**Finding the biaxial strain in the (111) plane that gives CaF2 (fluorite) a chosen volume per atom**

Target: a volume per atom of 12.66 Å³ ± 0.01 Å³ for CaF2 (fluorite). Setting varied: biaxial strain in the (111) plane. Method: LDA, run in the unnamed code. Only the settings -1, -0.5, 0, +0.5 and +1 % are available for runs.

Starting at 0 %, the result is 12.59 Å³. +1 % is chosen next, because the value is too low and stretching a crystal usually gives it more volume. It gives 12.72 Å³.

Drawing a straight line through the last two results puts the target near +0.54 %. The run at +0.5 %, the nearest setting, gives 12.65 Å³. The target 12.66 Å³ is met within the tolerance, and the search ends.